Crystals of two elements: screening by elastic constant C44

9 crystals of two elements. Looking for an elastic constant C44 of 10.5 GPa (within 2.0 GPa). One calculation per candidate, optB88-vdW in CP2K.

Earlier calculations give the volume per atom of each candidate. They are listed below.

| candidate | structure | volume per atom (Å³) |
|---|---|---|
| WTe2 | R3m | 27.070 |
| YS | rock salt | 20.940 |
| TaAs | rock salt | 18.450 |
| TaN | rock salt | 10.666 |
| GaP | P6_3/mmc | 25.346 |
| GaP | zinc blende | 21.057 |
| NbAs | I4_1md | 18.015 |
| NiSi2 | fluorite | 13.629 |
| SiS2 | CdI2 type | 18.410 |

Earlier results on crystals of two elements: as the volume per atom rises, the elastic constant C44 mostly falls. A larger volume per atom usually means a lower elastic constant C44. This guides which candidate to try. Run 1 is TaN. Its elastic constant C44 comes out at 54.7 GPa. Over target, so larger volume per atom next. Candidate SiS2, volume per atom 18.410 Å³. Result: 11.6 GPa. Result for SiS2 is 11.6 GPa, close enough to 10.5 GPa. Search ends after two runs.